Finding the biaxial strain in the (001) plane that gives Al3SbAs2 (I-4m2) a chosen strain normal to the plane

For Al3SbAs2 (I-4m2), the strain normal to the plane is to be brought to -0.992 % within 0.200 % by choosing the biaxial strain in the (001) plane. Runs use PBE in VASP. The available settings are -2, -1, +1 and +2 %, and no others.

A first run is made at -2 %. It gives 1.916 %. So far the result is too high. It is known that a crystal that is stretched in a plane usually gets thinner across it. The search therefore moves to -1 %, which gives 0.984 %.

Drawing a straight line through the last two results puts the target near +1.1 %. At +1 %, the nearest available, the value is -0.929 %. This lies close enough to the target of -0.992 %, and the search stops after three runs.